Finding the strain along [010] under uniaxial stress at which AlIn2Se3 (P1) reaches a target band gap

At which strain along [010] under uniaxial stress does AlIn2Se3 (P1) attain a band gap of 0.45 eV within 0.02 eV? I address this question with rev-vdW-DF2 in Quantum ESPRESSO. Calculations were feasible at 0, +1.2, +2.4 and +3.6 % and at no other setting.

The initial run at +1.2 % gives a value of 0.60 eV. Since the result is too high and one run does not indicate the direction, I add a run at 0 %, which gives 0.69 eV. A linear estimate from the last two points gives about +3.2 %. I therefore run at +3.6 %, the nearest available setting, and get 0.42 eV. With the target bracketed by +1.2 % and +3.6 %, I try +2.4 %, which lies between the two, and find 0.51 eV. The search ended without a match. Between the adjacent settings +2.4 % and +3.6 %, the result passes through 0.45 eV, but neither run falls within the tolerance. Of the two, +3.6 % comes closest with 0.42 eV. Interpolating linearly, I estimate that the target corresponds to about +3.2 %.